At which pressure does Al2GaInSbAs3 (P2_1) have a band gap of 0.95 eV, to within 0.02 eV? We address this with PW91 calculations in SIESTA. Only the settings 0, 1.5, 3, 4.5 and 6 GPa were available for the runs.

The first run, at 0 GPa, gives 0.50 eV. Since the first setting lies at one end of the range, a result that is too low leaves only one side open. The search moves to 1.5 GPa. This run gives 0.64 eV. Fitting a straight line to the last two runs points to about 4.8 GPa. We take 4.5 GPa as the nearest option. The result is 0.86 eV. A linear estimate from the last two points puts the target near 5.7 GPa. We run at 6 GPa, the closest setting available. The result is 0.94 eV. The tolerance is met, and the search stops after four runs.